The task is to find, among 8 crystals that contain sulfur, a crystal whose density is 3.2 g/cm³ to within 0.1 g/cm³. The density is computed with MACE-MPA-0 in MACE 0.3.16, one crystal after another.

For each candidate we already have the mean atomic mass, which is shown here.

```
candidate           mean atomic mass (u)
MnFeS2O8 (C2/m)                     25.2
SrMnS3 (P6_3mc)                     47.7
Zn2TeS (P4/mmm)                     72.6
Be3HgTe2S2 (R3m)                    68.4
Zn5Te2SeS2 (C222)                   72.5
Sn2Pb3Te3S2 (Imm2)                 130.6
In6CS (P-6m2)                       91.6
Hg4Te2SeS (R3m)                    146.1
```

Among crystals that contain sulfur, a higher mean atomic mass has so far mostly gone with a higher density. This guides the choice of the next candidate.

We start with Zn5Te2SeS2 and obtain 4.9 g/cm³. The value exceeds the target, so SrMnS3, with a lower mean atomic mass of 47.7 u, comes next and gives 3.8 g/cm³. A straight line through the last two results puts the target at a mean atomic mass of about 34.2 u. Of the crystals left, MnFeS2O8 comes nearest (25.2 u), and it gives 3.3 g/cm³. This is the crystal that meets the target of 3.2 g/cm³, so the search is complete.